**Searching among crystals that contain lithium for a given effective hole mass**

Among 14 crystals that contain lithium, we seek one whose effective hole mass is 0.66 mₑ, to within 0.05 mₑ. Each candidate is calculated in turn with PBEsol, using VASP 6.6.1. We begin from the values of minimum direct gap found in earlier calculations, which are given for each candidate in the table.

```
candidate	structure	minimum direct gap (eV)
LiBS2	I-42d	2.214
LiAsSe2	R3m	1.200
Li2GeS3	Cmc2_1	2.584
NaLiAl2S4	C222_1	3.437
NaLiH2	P4/mmm	3.757
NaLi5Bi2	P3m1	0.535
LiGaS2	Pmn2_1	1.522
Cs2LiBiCl6	Fm-3m	3.912
LiBrO3	R3m	3.563
LiInTe2	I-42d	1.458
NaLiIn2Se4	C222_1	1.462
Li3NbS4	P-43m	3.073
Li8SO3	P-42m	2.636
LiScZr2O6	C2/m	3.455
```

For crystals that contain lithium, earlier results indicate that the effective hole mass is mostly larger where the minimum direct gap is larger. The choice of candidate is guided accordingly.

Starting with LiBS2, we obtain 0.48 mₑ. The result falls short of the target. We therefore turn to Li2GeS3, whose minimum direct gap is larger at 2.584 eV, and obtain 0.65 mₑ. This meets the requirement, and the search is complete after two runs.